### Screening crystals of three elements for a target mean nearest-neighbour distance

The question is which of 10 crystals of three elements has a mean nearest-neighbour distance of 1.728 Å, within 0.030 Å. I calculate the mean nearest-neighbour distance for one candidate at a time with r2SCAN in VASP 6.6.1. For every candidate I already have the mean atomic mass:

| candidate | mean atomic mass (u) |
|---|---|
| NiPtGe (Amm2) | 108.8 |
| Cu6RhIr (P-6m2) | 84.6 |
| In2CdS4 (Aem2) | 67.2 |
| Si7SnC8 (R3m) | 25.7 |
| Ga2PN (Cm) | 46.1 |
| Cr2FeS4 (spinel) | 41.2 |
| HfSnO4 (Cc) | 60.2 |
| Al2CuRu (Cmme) | 54.6 |
| LiHS (Pcca) | 13.3 |
| Ag3Pd3Sn2 (Pmm2) | 110.0 |

Among crystals of three elements, a higher mean atomic mass has mostly gone with a larger mean nearest-neighbour distance in earlier results. I let this guide my choice. For the first candidate, NiPtGe, the result is 2.383 Å. Since the result exceeds the target, I choose Al2CuRu, with a lower mean atomic mass of 54.6 u. It yields 2.538 Å. For Al2CuRu, the value went the wrong way, contrary to the rule of thumb, so the mean atomic mass does not decide everything. I go on. With the result above the target, I go to a lower mean atomic mass and calculate LiHS (13.3 u). It gives 1.718 Å. This crystal is the one I was looking for, so the search ends here.